## Picking a candidate from films that contain tin by work function

The question is which of 11 films that contain tin has a work function of 4.192 eV, within 0.030 eV. We calculate the work function one candidate at a time with PBEsol in Quantum ESPRESSO.

Earlier calculations give the following mean nearest-neighbour distance for each candidate.

| candidate | crystal structure | film | mean nearest-neighbour distance (Å) |
|---|---|---|---|
| Sn2SeS(11-20) | R-3m | 6.2 Å | 2.791 |
| MnAl2ReSn2(001) | P-4m2 | 18.3 Å | 2.642 |
| GeSn2Pb3(010) | Imm2 | 20.9 Å | 2.793 |
| Cu2AuSn(001) | Cmcm | 8.8 Å | 2.675 |
| CaMnSn(100) | P4/nmm | 8.9 Å | 2.766 |
| SnPb(0001) | – | 12 Å, Sn at the surface | 3.322 |
| AlAu2Sn(11-20) | P-6m2 | 4.1 Å | 2.594 |
| Fe3Sn(0001) | P6_3/mmc | 8.5 Å | 2.508 |
| LiAuSn2(10-10) | P-3m1 | 11.3 Å | 2.667 |
| Nb2CoCuSn2(11-20) | P3m1 | 4.3 Å | 2.582 |
| CuPtSn2(010) | Pnnm | 10.5 Å | 2.635 |

For films that contain tin, earlier results point to a trend: as the mean nearest-neighbour distance goes up, the work function mostly goes down. So a larger mean nearest-neighbour distance suggests a smaller work function, and we pick accordingly.

First up is Cu2AuSn(001), with a work function of 4.633 eV. That is too high, so we move to a crystal with a larger mean nearest-neighbour distance: GeSn2Pb3(010), at 2.793 Å. It gives 4.270 eV. Since the value is too high, we try SnPb(0001), which has a larger mean nearest-neighbour distance of 3.322 Å. Result: 4.194 eV. The search is done, since this crystal is the match. Total: three runs.